# Matching a wanted maximum zone-centre phonon frequency without LO shift among crystals that contain lead

We have 9 crystals that contain lead and want one with a maximum zone-centre phonon frequency without LO shift of 823.30 cm⁻¹, allowing 30.00 cm⁻¹. Calculations with SevenNet-l3i5 in SevenNet are made for one candidate at a time.

For each candidate, the table lists the volume per atom from earlier calculations.

```
candidate            volume per atom (Å³)
HgSnPb4Se6 (P-3m1)                 28.729
ZrSn2Pb3O9 (Pmm2)                  14.602
Sr2TiPbO6 (Amm2)                   14.391
HfAl2PbO6 (P-3m1)                  12.461
Rb2CdPbCl6 (P4/mmm)                33.551
YNbPb2O6 (Fm-3m)                   15.193
SrHf2PbO6 (Amm2)                   14.413
Ir6GePb (P-6m2)                    15.641
AlPb2BiO6 (Fm-3m)                  13.281
```

Earlier results for crystals that contain lead show that those with a larger volume per atom mostly have a lower maximum zone-centre phonon frequency without LO shift. We use this to guide the choice. The search opens with ZrSn2Pb3O9. Its maximum zone-centre phonon frequency without LO shift is 668.93 cm⁻¹. The result is below the target. We therefore try HfAl2PbO6, with a smaller volume per atom of 12.461 Å³, and obtain 831.11 cm⁻¹. This value is within the tolerance, so this crystal is the one we wanted.